We seek, among 12 crystals of space group C2/m that contain oxygen, a crystal with an effective hole mass of 4.386 mₑ to within 0.200 mₑ. Each candidate is calculated in turn with PBE, using GPAW 26.7.0.

Previous calculations have already established the band gap of the candidates, and these values are listed here.

| candidate | band gap (eV) |
|---|---|
| Mg9ZnCd2O12 | 2.5 |
| Ta2O5 | 3.2 |
| Cs2CuAgO2 | 1.3 |
| Al4GeO8 | 3.7 |
| Pb6Te5O | 0.6 |
| Y6TaNbO14 | 3.0 |
| Cd2P2O7 | 2.9 |
| V2Cd2O7 | 2.4 |
| Pb6Se5O | 0.3 |
| LiPbIO | 2.4 |
| Cu7AuO4 | 0.3 |
| Al4SiO8 | 4.5 |

For crystals of space group C2/m that contain oxygen, earlier results suggest a simple guide: a larger band gap usually comes with a larger effective hole mass. The choice of candidates follows this rule.

1. The search starts with Ta2O5, and the result is 1.302 mₑ.
2. As the last result is too low, we move to Al4SiO8, whose band gap is larger at 4.5 eV, and obtain 4.472 mₑ.

The value lies within the tolerance, so this is the crystal the search was meant to find.